The task is to find which of 15 films that contain tin has an ionisation energy of 4.4 eV, within 0.1 eV. The ionisation energy is calculated for one candidate at a time, with LAK in VASP 6.6.1. Before these calculations, the structures were relaxed with PBEsol, which is not the method used for the values themselves. For reference, the table lists the band gap of each candidate, taken from earlier calculations.

\begin{tabular}{lrrr}
\hline
candidate & crystal structure & film & band gap (eV) \\
\hline
Sn3Se2S(10-10) & P-3m1 & 14.4 Å & 0.5 \\
SnSe(110) & – & 8 Å, Se at the surface & 1.0 \\
SnPb4Se5(010) & R-3m & 4.3 Å & 1.6 \\
SnPbSe2(110) & – & 9 Å, Sn at the surface & 1.2 \\
Mg3ZnSn2O6(100) & – & 13 Å, Sn at the surface & 2.1 \\
Si5Sn(010) & Imm2 & 17.8 Å, H-capped & 1.0 \\
SnS2(001) & Fd-3m & 10.3 Å & 1.4 \\
Sn2SeS(11-20) & R-3m & 8.3 Å & 1.1 \\
Mg2SnO4(010) & Pbam & 14.7 Å & 3.9 \\
Mg3ZnSnO5(100) & – & 9 Å, Sn at the surface & 1.1 \\
Si3Sn(11-20) & P3m1 & 4.0 Å, H-capped & 3.3 \\
Ge2SnS3(11-20) & P3m1 & 3.8 Å & 1.5 \\
HfSnO4(010) & Cmmm & 13.6 Å & 2.5 \\
Sn2SeS3(110) & Imm2 & 15.7 Å & 1.0 \\
SnS(110) & rock salt & 8.1 Å & 1.2 \\
\hline
\end{tabular}

Within films that contain tin, those with a larger band gap have in earlier results mostly shown a higher ionisation energy, so the band gap serves as a guide when choosing among the candidates.

SnSe(110) is calculated first, and its ionisation energy is 4.6 eV.

That is too high, so the next candidate should have a smaller band gap: Sn3Se2S(10-10), with 0.5 eV, which gives 4.4 eV.

This is the crystal we were looking for, so the search ends here after two runs.